Which thickness of a film with (010) faces yields the wanted minimum direct gap in SrW2O6 (C2/m)

The goal is the thickness of a film with (010) faces at which SrW2O6 (C2/m) has a minimum direct gap of 1.38 eV, to within 0.03 eV. Each run uses PBEsol in the unnamed code. The available settings are 4.4, 8.8, 13.2 and 17.6 Å. No others can be computed.

A first calculation at 13.2 Å gives 1.46 eV. The value is too high. One run cannot tell the direction. We try 8.8 Å next and get 1.69 eV. The result moved away from the target, so we reverse and try 17.6 Å. This gives 1.39 eV. This is within the tolerance. The search ends.